### Screening of films that contain antimony for band gap

The search seeks, among 11 films that contain antimony, one with a band gap of 0.24 eV to within 0.03 eV, calculating each candidate in turn with PBE in the unnamed plane-wave code.

The mean nearest-neighbour distance of each candidate, known from earlier calculations, is listed below.

```
candidate           crystal structure                     film  mean nearest-neighbour distance (Å)
Al4SbAsP2(11-20)                  R3m                    4.1 Å                                 2.37
In6Sb3AsP2(10-10)                P31m                   13.4 Å                                 2.65
In2Sb(110)                          –  15 Å, Sb at the surface                                 3.33
CrSb2(101)                     I4/mcm                   10.8 Å                                 2.75
Sb4Te3Se3(110)                   C2/m                   14.0 Å                                 2.75
In2SbAs(100)                    P-4m2                   11.4 Å                                 2.74
Ca2Zn3CdSb4(10-11)                  –  14 Å, Cd at the surface                                 2.79
GaSb(110)                 zinc blende                   11.0 Å                                 2.68
GaIn4Sb5(100)                   I-4m2                    7.0 Å                                 2.82
AlGaIn2Sb4(010)                    Cm                    9.1 Å                                 2.73
InSb(100)                       I-4m2                    9.0 Å                                 3.04
```

Among films that contain antimony, a larger mean nearest-neighbour distance has mostly gone with a smaller band gap in earlier results. The choice of candidates follows this rule.

For Al4SbAsP2(11-20), the first candidate, the band gap comes out as 1.95 eV. To lower the result, InSb(100), with a larger mean nearest-neighbour distance of 3.04 Å, is calculated next: 0.00 eV. Since the value is too low, GaIn4Sb5(100) follows, with its smaller mean nearest-neighbour distance of 2.82 Å. The result is 0.25 eV. This meets the target of 0.24 eV within the tolerance, so the crystal is the one looked for.